I looked for a maximum zone-centre phonon frequency without LO shift of 290 cm⁻¹, within 20 cm⁻¹, among 13 crystals of space group C2/m. Each candidate was calculated in turn, using SevenNet-0+D3(BJ) in SevenNet 0.13.0. Each candidate's mean atomic mass was already available:

| candidate | mean atomic mass (u) |
|---|---|
| Sc5GaN6 | 31.55 |
| AlSe | 52.98 |
| Sn3Se2S4 | 71.37 |
| ScInCu2O4 | 43.86 |
| HfSiSn2O8 | 47.67 |
| ScAlCu2O4 | 32.88 |
| HfTi2SiO8 | 35.86 |
| Nb4Cu2O11 | 39.69 |
| GeSn2Se6 | 87.10 |
| HfSiGe2O8 | 39.99 |
| InS | 73.44 |
| AlGaCu2O4 | 35.97 |
| ScGaCu2O4 | 38.22 |

I chose by mean atomic mass. In earlier results for crystals of space group C2/m, crystals with a higher mean atomic mass mostly have a lower maximum zone-centre phonon frequency without LO shift.

First up was Nb4Cu2O11. The result was 844 cm⁻¹. That is too high, so I picked a crystal with a higher mean atomic mass: GeSn2Se6, at 87.10 u. It gave 209 cm⁻¹. That falls short. A crystal with a lower mean atomic mass should help, so I ran InS, whose mean atomic mass is 73.44 u. It gave 287 cm⁻¹. That matches 290 cm⁻¹ within the tolerance. This is the one. It took three runs.